This search goes through 11 films with (010) faces for a surface energy of 1.407 J/m², within 0.040 J/m². PET-MAD-S 1.6+D3(BJ) calculations in UPET 0.3.1 treat one candidate at a time. Known values of the mean nearest-neighbour distance, from earlier calculations:

```
candidate          crystal structure    film  mean nearest-neighbour distance (Å)
Al2In2AsN3(010)                   Cm   7.0 Å                               1.9783
Li3Zn2SbO6(010)                 C2/m   9.0 Å                               1.9936
GaIn4As5(010)                   Imm2  10.8 Å                               2.5586
ZnSnAsP(010)                      Cc   8.1 Å                               2.4089
AlGa3Bi2As2(010)                  Cm   6.5 Å                               2.5185
Al2In2As3P(010)                   Cm  10.3 Å                               2.4421
ZnCd2Te3(010)                   Imm2  13.5 Å                               2.6873
RbInBr4(010)                  P2_1/c   7.2 Å                               2.6865
ZrHfSe4(010)                  P2_1/m   5.9 Å                               2.6219
Li5AlO4(010)                    Pmmn   9.6 Å                               1.8121
Al2GaBSb2As2(010)                 Cm   6.0 Å                               2.3072
```

In earlier results for films with (010) faces, mean nearest-neighbour distance and surface energy mostly move in opposite directions. A candidate with a larger mean nearest-neighbour distance is therefore expected to have a lower surface energy. The search starts with Al2GaBSb2As2(010), which gives 0.844 J/m². Too low. Next comes Li5AlO4(010), with a smaller mean nearest-neighbour distance of 1.8121 Å. Result: 1.410 J/m². That matches 1.407 J/m² within the tolerance. The search stops after two runs.